# Determination of the share of Te replaced by S that gave ZnCd2Te3 (C2) the wanted mean nearest-neighbour distance

The objective was a mean nearest-neighbour distance of 2.71 Å (tolerance 0.01 Å) for ZnCd2Te3 (C2), adjusted through the share of Te replaced by S. Runs were done in LAMMPS 22 Jul 2025 with Stillinger-Weber. No runs could be made outside the settings 0, 16.7, 50, 83.3 and 100 %.

The first run, at 16.7 %, gave 2.61 Å.
Too low. A further run at 50 % was made to establish the direction and returned 2.53 Å.
Since the step had gone the wrong way, the next run was made at 0 %, giving 2.71 Å.
This satisfied the target value, 2.71 Å, within the tolerance. The search was stopped after three runs.